Among 11 films that contain potassium, which one has an electron affinity of 2.42 eV to within 0.10 eV? We calculate the electron affinity with r2SCAN in GPAW, taking one candidate at a time.

For each candidate, the band gap is already known from earlier calculations, and we list it below.

```
candidate	crystal structure	film	band gap (eV)
KCrS2(11-20)	R-3m	5.4 Å	0.31
Rb2KCl3(110)	–	8 Å, Rb at the surface	4.97
KBiS2(11-20)	R-3m	12.3 Å	2.19
K2PtBr6(111)	Fm-3m	17.3 Å	1.46
KCl(110)	–	8 Å, K at the surface	5.00
RbK2Cl3(010)	Immm	9.5 Å	5.63
KHgS(001)	C2/m	21.3 Å	1.37
KYS2(11-20)	R-3m	8.1 Å	2.90
KCdSb(100)	P4/nmm	19.2 Å	0.53
KSb2(010)	C2/m	8.4 Å	0.45
K2PtC2(11-20)	P-3m1	5.1 Å	0.91
```

Earlier results for films that contain potassium show that those with a larger band gap mostly have a smaller electron affinity. We use this to guide the choice among the candidates.

The first candidate is KCl(110). Its electron affinity is 0.83 eV. Since the value is too low, we choose KYS2(11-20), which has a smaller band gap of 2.90 eV. The calculation yields 2.01 eV. If the value changed linearly with the band gap, the target would lie at about 2.17 eV. Of the candidates still open, KBiS2(11-20) (2.19 eV) is the closest, and it gives 2.38 eV. This is close enough to the target of 2.42 eV, so this is the crystal we set out to find.